Which of these 12 crystals of space group P2 has a volume per atom of 30.26 Å³, within 0.40 Å³? To find out, we calculate the volume per atom candidate by candidate, with r2SCAN in VASP 6.6.1.

Each candidate comes with a known mean atomic mass, listed here.

\begin{tabular}{lr}
\hline
candidate & mean atomic mass (u) \\
\hline
V2GaInO8 & 34.53 \\
ZnAgAuGeTe4 & 119.16 \\
ZrTaSi4 & 64.09 \\
GeSnO4 & 42.56 \\
La2TaNbO8 & 56.64 \\
ZrMoSi4 & 49.92 \\
Hf2TiGeO8 & 50.46 \\
SiGeSnO6 & 35.05 \\
ZnCdW2Se8 & 98.10 \\
LuScTa2O8 & 59.15 \\
Y2TaNbO8 & 48.30 \\
Sc2TaNbO8 & 40.98 \\
\hline
\end{tabular}

In earlier results for crystals of space group P2, crystals whose mean atomic mass is higher mostly have a volume per atom that is larger. This gives us a reasonable order in which to try the candidates.

We begin with ZrMoSi4, which gives 14.85 Å³.

We are below the target, and a crystal with a higher mean atomic mass comes next: ZnAgAuGeTe4, at 119.16 u. Its result is 30.18 Å³.

With this, the target of 30.26 Å³ is met, and the search among the crystals ends.